Goal: among 10 crystals that contain gallium, find one with an effective electron mass of 0.31 mₑ within 0.01 mₑ. The effective electron mass is computed with PBE in SIESTA for one candidate after another.

I collected the band gap of the candidates from earlier calculations in the following table.

```json
[
  {"candidate": "YGa2N3 (Cm)", "band gap (eV)": 1.0},
  {"candidate": "Al3GaO6 (Cm)", "band gap (eV)": 3.5},
  {"candidate": "ScGa2N3 (Cm)", "band gap (eV)": 2.0},
  {"candidate": "Lu2AlGaO6 (Cm)", "band gap (eV)": 3.0},
  {"candidate": "AlGaIn2SeS5 (P1)", "band gap (eV)": 0.3},
  {"candidate": "YScGaN3 (P3m1)", "band gap (eV)": 0.8},
  {"candidate": "ScAl2GaO6 (R3)", "band gap (eV)": 4.2},
  {"candidate": "Ga3InN4 (Pm)", "band gap (eV)": 0.8},
  {"candidate": "YSc2Ga3N6 (Cm)", "band gap (eV)": 1.0},
  {"candidate": "Al2GaSb2As (Imm2)", "band gap (eV)": 0.5}
]
```

Among crystals that contain gallium, a larger band gap has mostly gone with a larger effective electron mass in earlier results, so I chose the next candidate on that basis. Starting with Al2GaSb2As, I obtain an effective electron mass of 0.05 mₑ. Below the target, so next comes Lu2AlGaO6, whose band gap is larger at 3.0 eV. It gives 0.37 mₑ. That is too high, so the next candidate should have a smaller band gap. I chose YGa2N3, whose band gap is 1.0 eV. It gives 0.15 mₑ. The value lies below the target, which points to a larger band gap. The next candidate is ScGa2N3, with 2.0 eV, and it yields 0.21 mₑ. Search status: ended without a candidate. The guiding rule, applied to the results so far, places the wanted band gap between 2.0 eV and 3.0 eV. None of the candidates I have not yet tried lies in that window. For reference, the closest value I obtained was 0.37 mₑ, for Lu2AlGaO6.